### Candidates from films that contain arsenic with a target ionisation energy

Which of 11 films that contain arsenic has an ionisation energy of 5.20 eV, within 0.10 eV? The ionisation energy is calculated for one candidate at a time with r2SCAN in VASP 6.6.1.

Earlier calculations give the mean nearest-neighbour distance of each candidate:

| candidate | crystal structure | film | mean nearest-neighbour distance (Å) |
|---|---|---|---|
| Ga2InAsP2(010) | Cm | 4.0 Å | 2.35 |
| Ga3In2SbAs4(11-20) | R3m | 8.4 Å | 2.50 |
| CsAsF6(11-20) | R-3 | 3.7 Å | 1.91 |
| Ga2BAs3(11-20) | P3m1 | 3.9 Å | 2.19 |
| Ga2SbAs(11-20) | P3m1 | 8.3 Å | 2.48 |
| PbSbAsO6(11-20) | P312 | 7.8 Å | 1.89 |
| Ga5As4P(100) | Imm2 | 4.0 Å | 2.35 |
| BaCdAsF(100) | P4/nmm | 6.6 Å | 2.61 |
| GaB2As3(100) | Imm2 | 5.4 Å | 2.12 |
| Al2GaAs3(11-20) | P3m1 | 6.0 Å | 2.44 |
| Al2SbAs(11-20) | P3m1 | 10.4 Å | 2.49 |

Earlier results for films that contain arsenic show that those with a larger mean nearest-neighbour distance mostly have a lower ionisation energy. This guides the choice. Starting with BaCdAsF(100) gives an ionisation energy of 3.61 eV. The value is below the target, so Ga2InAsP2(010) comes next. Its mean nearest-neighbour distance, 2.35 Å, is smaller, and its result is 5.63 eV. A linear estimate from the last two results gives a mean nearest-neighbour distance of about 2.41 Å. The closest remaining candidate is Al2GaAs3(11-20) (2.44 Å), which yields 5.53 eV. To bring the value down, Al2SbAs(11-20) is taken next, with a larger mean nearest-neighbour distance of 2.49 Å. It gives 5.24 eV. This crystal meets the criterion, so no further candidates are checked.